At which strain along [001] under uniaxial stress does the transverse strain of Mg2SiSnN4 (I-4) come to -0.8 %, within 0.1 %? The question was answered with PBEsol calculations carried out in Quantum ESPRESSO. Runs are available at -2, -1, +1 and +2 % and at no other settings, which means the setting in question can only be one of these.

The first run, at +1 %, gives -0.4 %.

It is known that a crystal that is stretched in one direction usually shrinks across it. With the current value too high, this pointed the search toward +2 %, and the run there gave -0.8 %.

That is close enough to -0.8 % to fall within the tolerance, and no further runs were needed.